### In2Cu2SeS3 (C2): finding the biaxial strain in the (001) plane that gives a chosen volume per atom

The task is to find the biaxial strain in the (001) plane that gives In2Cu2SeS3 (C2) a volume per atom of 22.51 Å³, to within 0.01 Å³. The volume per atom is calculated with SevenNet-l3i5 in SevenNet. The available runs are limited to -1.5, -1, -0.5 and 0 %.

The search starts at −1.5 %, where the value is 22.32 Å³. At this stage the value is too low. Because stretching a crystal usually gives it more volume, the search moves to −1 %. The result is 22.41 Å³. A linear estimate from the last two runs puts the target near −0.44 %. We run at −0.5 %, the closest available setting, and obtain 22.51 Å³. This lies within the tolerance. The search ends here.